The task is to find, among 10 crystals of three elements, one whose band gap equals 2.367 eV within 0.100 eV. Each candidate is calculated in turn with VASP 6.6.1 at the HSE06 level. The geometries used here had been relaxed with r2SCAN. The mean atomic mass of each candidate is already known and is listed below.

\begin{tabular}{lrr}
\hline
candidate & structure & mean atomic mass (u) \\
\hline
AlPSe4 & I-4 & 62 \\
B6Sb5P & P31m & 59 \\
Ba3SrO8 & Immm & 52 \\
In5As3P2 & C2 & 86 \\
CsNa2Bi & Heusler & 97 \\
Ti3VO8 & C222 & 27 \\
Ga2BN3 & R3 & 32 \\
Tl2SnBr6 & Fm-3m & 112 \\
Zn4SeS3 & P-43m & 55 \\
Y2AlN3 & Immm & 41 \\
\hline
\end{tabular}

For crystals of three elements, a smaller band gap has mostly been found together with a higher mean atomic mass in earlier results, and candidates are chosen on this basis.

A first calculation is made for Tl2SnBr6, giving 2.144 eV. Too low a value calls for a lower mean atomic mass, and CsNa2Bi, with 97 u, is calculated next, yielding 0.538 eV. Contrary to the rule of thumb, the result for CsNa2Bi moved away from the target. The mean atomic mass is therefore not a sufficient guide, and the search is continued. As the value lies below the target, Zn4SeS3 is selected, having a lower mean atomic mass of 55 u. It gives 3.044 eV. A straight line through the last two results puts the target at a mean atomic mass of about 66 u. Of the remaining candidates, AlPSe4 comes nearest (62 u) and gives 2.332 eV. The search is ended here, since this crystal is the one sought. It was found after four runs.